The aim is to set the biaxial strain in the (0001) plane so that Ga2TeSe (P-6m2) reaches a mean nearest-neighbour distance of 2.503 Å, to within 0.002 Å. Calculations with PBE+D3(BJ) in GPAW 26.7.0 are used for this. Runs are only possible at -2.4, -1.2, 0, +1.2 and +2.4 %.

At 0 %, the starting point, the value is 2.517 Å. The result so far is too high. Physics gives a guide here: stretching a crystal usually moves its atoms apart. Following it, we choose -2.4 % and obtain 2.502 Å. That lies within the tolerance. The search is complete after two runs.